The strain along [1-100] under uniaxial stress required for a chosen density in MoN (NiAs type)

The density of MoN (NiAs type) depends on the strain along [1-100] under uniaxial stress. We seek the setting that gives 9.052 g/cm³, within 0.005 g/cm³, using calculations with PBE in VASP. Runs may be carried out at -0.75, 0, +0.75 and +1.5 %, and at no other settings.

The first run, at 0 %, gives 9.086 g/cm³. As the value found so far is too high and stretching a crystal usually lowers its density, the search continues with +1.5 %. The result at this setting is 9.017 g/cm³. From a linear estimate based on the last two runs, the target should be reached at about +0.74 %. The run at +0.75 %, the nearest possible setting, gives 9.051 g/cm³. The result therefore meets the target within the tolerance. In total, three runs were needed.